We search for the biaxial strain in its plane that brings the work function of TaMoS4 (single layer) to 6.05 eV within 0.01 eV, using PBE in GPAW 26.7.0. We can run calculations only at 0, +1.5, +3 and +4.5 %.

Starting at +4.5 %, the result is 6.09 eV.

The search opens at the extreme end of the range, and the result there is too high. That leaves settings on one side only. We run +3 % next and obtain 6.05 eV. The result lies within the tolerance, which ends the search after two runs.